Tuning the density of YCd4SbO4 (P4/mmm) through the share of O replaced by S

The question is at which share of O replaced by S the density of YCd4SbO4 (P4/mmm) reaches 5.31 g/cm³, within 0.05 g/cm³. It is answered by PBE calculations in the unnamed code. Runs may be carried out at 0, 25, 50, 75 and 100 %, and at no other settings.

The first run is made at 50 %, and 5.75 g/cm³ is obtained. This is too high, and with one run it is not yet known which way to go. A second run is made at 25 %, giving 6.11 g/cm³. Linear estimation from the last two runs points to about 81 %, so 75 % is used as the nearest setting. This yields 5.40 g/cm³. The direction was right, but the step was too short. A run further on, at 100 %, gives 5.17 g/cm³. The search ends without a setting inside the tolerance. Of the two neighbouring settings 75 % and 100 %, whose results enclose the target of 5.31 g/cm³, the closer one is 75 %, at 5.40 g/cm³. Linear interpolation between them places 5.31 g/cm³ at about 85 %.